The task is to find, among 10 crystals that contain aluminium, one with a shear modulus of 72.05 GPa, give or take 3.00 GPa. Each candidate is calculated in turn with PBE in VASP 6.6.1.

Previous work has computed the formation energy for each candidate. The table collects these values.

| candidate | structure | formation energy (eV/atom) |
|---|---|---|
| La2AlGaO6 | R-3 | -2.9935 |
| Al3CoRh2 | P-3m1 | -0.9013 |
| ScAlIn2N4 | P2/m | -0.5027 |
| YAlN2 | P4/mmm | -1.0193 |
| Al3CuPt | P3m1 | -0.6015 |
| Al3Ga3Sb3As2P | P31m | -0.2679 |
| Ta2AlCu | Pmmm | -0.0653 |
| Al3SbAsP | P3m1 | -0.3661 |
| Al3SbP2 | Imm2 | -0.4308 |
| Al3Sb2As | P-4m2 | -0.2442 |

For crystals that contain aluminium, the formation energy and the shear modulus tend to move in opposite directions. Earlier results show that a higher formation energy mostly means a lower shear modulus. The search follows that hint.

We start with Al3CoRh2. The calculation gives 100.89 GPa. This is above the target. A candidate with a higher formation energy should help, and Al3Sb2As has one, at -0.2442 eV/atom. Its result is 31.69 GPa. Drawing a straight line through the last two results suggests a formation energy of about -0.6274 eV/atom. Next is Al3CuPt, which comes nearest with -0.6015 eV/atom. It returns 70.43 GPa. That result is close enough to the target of 72.05 GPa. The search ends with this crystal.